## WMoTe4 (single layer): band gap against biaxial strain in its plane

Which biaxial strain in its plane brings the band gap of WMoTe4 (single layer) to 1.55 eV? We accept results within 0.01 eV. Each run is done with GPAW at the HSE06@PBE level. Structure relaxation was done separately, with PBEsol. Runs can be done at 0, +0.5, +1 and +2 % and nowhere else. Any answer has to come from one of these settings.

The search begins at 0 %, with a result of 1.65 eV. The opening run used one end of the settings. Its value is above what we want. Only the settings on one side can help now. With +0.5 %, the result is 1.60 eV. The last two runs suggest, by a straight line, a setting of about +1.00 %. The closest we can use is +1 %. It gives 1.55 eV. We have our setting. +1 % yields 1.55 eV, within range of 1.55 eV, after three runs.